Which of 16 crystals that contain carbon has a density of 2.27 g/cm³, to within 0.50 g/cm³? We calculate the density with PBEsol in VASP, one candidate at a time. The mean atomic mass is already known for every candidate and is listed below.

```
candidate   structure  mean atomic mass (u)
TaWC2            Imm2                    97
GeSnPbC          Pmm2                   103
Zr3HfC2N2        Pmm2                    63
Nb4VC2N3        P-6m2                    49
Hf2TiC3        I4/mmm                    73
HfNb4C3      P6_3/mmc                    73
WMo6C7          P-6m2                    60
Hf3Fe6Sn2C      P-3m1                    93
SiCO4            P6_3                    17
Ta2W3C2N3        P3m1                    98
SrZrB4C4         P4/m                    27
Mn6InSnC2      P4/mmm                    59
Nb5V2C3N4        Imm2                    47
HfTaC            P3m1                   124
Ti2VCN2        I4/mmm                    31
Si6GeC7           R3m                    23
```

Among crystals that contain carbon, a higher mean atomic mass has mostly gone together with a higher density in earlier results, and we use this to choose.

1. Our first choice is Si6GeC7. Its density is 3.65 g/cm³.
2. Too high. The next candidate, SiCO4, has a lower mean atomic mass (17 u) and gives 2.48 g/cm³.

This is the crystal we were looking for, and the search ends here.